Finding the share of Ga replaced by In at which Al2Ga2AsP3 (Pm) reaches a target density

To locate the share of Ga replaced by In at which Al2Ga2AsP3 (Pm) attains a density of 3.71 g/cm³ within 0.02 g/cm³, we performed PET-OMat-S+D3(BJ) calculations in UPET 0.3.1 at several settings. Runs are available at 0, 25, 50, 75 and 100 % and at no other setting.

Starting at 75 %, we obtain 3.92 g/cm³. Since the value is too high and a single point cannot indicate which way to proceed, a second run at 100 % follows. It gives 4.00 g/cm³.

A straight line through the last two runs reaches the target at about 9 %. The nearest available setting is 0 %, and there the calculation gives 3.60 g/cm³. From a straight line through the last two points, the target should lie at about 27 %. The closest setting that can be used is 25 %, which yields 3.71 g/cm³. That is close enough to the target, so the search stops at this point, having taken four runs.